**Looking among crystals that contain chromium for one with a given maximum zone-centre phonon frequency without LO shift**

Among 13 crystals that contain chromium, which one reaches a maximum zone-centre phonon frequency without LO shift of 272.71 cm⁻¹, within 10.00 cm⁻¹? Candidates are calculated one by one with LDA in VASP.

The table below lists the mean nearest-neighbour distance of each candidate, as known from earlier calculations.

```
candidate  structure  mean nearest-neighbour distance (Å)
HfCrW2N2        P4mm                                2.093
Ti2MnCr      Heusler                                2.539
VCr        CsCl type                                2.469
CrCo2Ge      Heusler                                2.427
CrC        rock salt                                2.000
CrWSi4          Cmmm                                2.520
CrSi2         P6_422                                2.441
MnCrGe2      Heusler                                2.514
CrSi2         P6_222                                2.444
MnCrGa2      Heusler                                2.522
CrWMo2N4       P-3m1                                2.102
CrCo2Si      Heusler                                2.391
MnCrAl2      Heusler                                2.531
```

Among crystals that contain chromium, a larger mean nearest-neighbour distance mostly goes with a lower maximum zone-centre phonon frequency without LO shift, at least in earlier results. That is a useful guide here.

I began with VCr and got a maximum zone-centre phonon frequency without LO shift of 330.91 cm⁻¹.

With the last result too high, Ti2MnCr follows (mean nearest-neighbour distance 2.539 Å, which is larger), and it gives 280.09 cm⁻¹.

Close enough: this is the crystal that was wanted.